In this example we search for a value of the biaxial strain in the (001) plane. At that value, the mean nearest-neighbour distance of NaInO (P4/mmm) should be 2.2716 Å, give or take 0.0010 Å. We use PBEsol in GPAW for every run. Keep in mind that only a few settings are available. They are -2.4, -1.2, 0, +1.2 and +2.4 %.

The first run is at -2.4 %. It gives 2.2544 Å. The current value is too low. Here the physics helps, since stretching a crystal usually moves its atoms apart. The next setting is therefore -1.2 %. It gives 2.2602 Å. A straight line through the two latest points crosses the target at roughly +1.2 %. So we go to +1.2 %, the nearest setting. This gives 2.2722 Å. This value lies within the tolerance. The search ends after three runs.